**Search among crystals of three elements for a specified electronic permittivity**

Calculations with PBEsol in the unnamed code were performed for one candidate at a time, in order to identify among 11 crystals of three elements one whose electronic permittivity is 3.7, within 0.1. Values of the minimum direct gap, obtained in earlier calculations, are available for all candidates and are listed below.

| candidate | minimum direct gap (eV) |
|---|---|
| KLiSe (P4/nmm) | 2.611 |
| TiSiO4 (I-4m2) | 2.434 |
| MgTa2O6 (C2/m) | 4.488 |
| ZrSnO3 (P4mm) | 2.042 |
| Si3GeO8 (C2/m) | 3.863 |
| RbAsF6 (R-3) | 5.401 |
| V2ZnO6 (C2) | 2.633 |
| YGaO3 (R-3c) | 4.105 |
| LiSbO3 (R-3) | 3.208 |
| B4PN3 (P-43m) | 1.516 |
| CuScO2 (R-3m) | 2.191 |

Earlier results for crystals of three elements show that those with a larger minimum direct gap mostly have a lower electronic permittivity. This relation was used to guide the choice of candidates.

The calculation for KLiSe, taken first, gave 4.1.

The target having been exceeded, LiSbO3 was chosen for its larger minimum direct gap of 3.208 eV. Its calculation gave 3.7.

With this, the sought crystal was found after two runs in total.